### Searching crystals of space group Amm2 for a chosen bulk modulus

To find which of 11 crystals of space group Amm2 reached a bulk modulus of 186.50 GPa, within 7.00 GPa, candidates were calculated singly with PET-OMat-S in UPET 0.3.1.

The volume per atom of the candidates had been calculated before, and the values appear in the table below.

```
candidate,volume per atom (Å³)
TiVSi4,13.734
AlGa3SbAsP2,23.601
Hf3TiN2,14.741
Ca2CuGe,24.961
Ti3Ta2VN6,9.825
In4Sb3P,33.856
Al3GaSb4,30.185
Y2GaRe4GeC2,16.295
Zr2NiPt,18.141
TaRe2WP4,14.706
Ca2Mg2ScHfGe4,21.250
```

Among crystals of space group Amm2, a larger volume per atom had mostly gone together with a lower bulk modulus in earlier results. The search made use of this.

The search began with Ti3Ta2VN6, which gave 290.18 GPa. That was too high, so the next candidate had a larger volume per atom: Ca2Mg2ScHfGe4, with 21.250 Å³. It gave 66.92 GPa. The last two points, on a straight line, placed the target at a volume per atom of about 15.131 Å³. Among those left, Hf3TiN2 with 14.741 Å³ came closest. Its result was 189.91 GPa. The match was close enough to 186.50 GPa, and the search among the crystals ended with this one.